## Sr2NbBiO6 (P4/mmm): pressure required for a given lattice parameter a

For Sr2NbBiO6 (P4/mmm), which pressure gives a lattice parameter a of 4.22 Å within 0.01 Å? Calculations with PBE in VASP decide. Only the settings 0, 5, 10 and 20 GPa are available for calculation.

First result, at 0 GPa, is 4.28 Å. Result so far: too high. Known relation: pressure usually shortens the lattice parameters. Next setting accordingly: 10 GPa. Value: 4.18 Å. The last two runs, joined by a straight line, put the target near 6.0 GPa. Run at 5 GPa, the closest available: 4.22 Å. This is close enough to the target, and the search ends here after three runs.